**Search among crystals that contain sulfur for a set density**

The aim is to find which of 14 crystals that contain sulfur has a density of 3.730 g/cm³, to within 0.200 g/cm³. The density is calculated for one candidate at a time with PET-MAD-S 1.6 in UPET. For each candidate, the mean atomic mass is known in advance:

\begin{tabular}{lr}
\hline
candidate & mean atomic mass (u) \\
\hline
Na2Bi2Se3S (Imm2) & 91.61 \\
Zn8Te3Se2S3 (Pm) & 72.50 \\
Li4H4SeSO10 (P1) & 15.14 \\
AlCu2BS4 (I-4) & 36.64 \\
In4Se3S (Pm-3m) & 91.03 \\
Ga2Ag2Se3S (C2) & 78.02 \\
GaAuS2 (I-42d) & 82.70 \\
MgZnS2 (P4/mmm) & 38.45 \\
Mg4TeS3 (P3m1) & 40.12 \\
ZrCdS3 (R-3c) & 59.96 \\
SiSn3Se7S (P1) & 80.76 \\
Cd5SeS4 (Imm2) & 76.93 \\
ScZn2S3F (P-6m2) & 41.56 \\
Pd4S (P-42\_1c) & 91.55 \\
\hline
\end{tabular}

In earlier results for crystals that contain sulfur, those with a higher mean atomic mass have mostly had a higher density. This trend, which holds for crystals that contain sulfur, is used to guide the choice. The first calculation, for GaAuS2, gives a density of 6.506 g/cm³. The value is above the target. The next candidate has a lower mean atomic mass: ScZn2S3F, at 41.56 u, which gives 4.418 g/cm³. A linear estimate from the last two results points to a mean atomic mass of roughly 28.00 u. The closest remaining candidate is AlCu2BS4, at 36.64 u, which gives 3.760 g/cm³. The search is complete after three runs, as this is the crystal sought.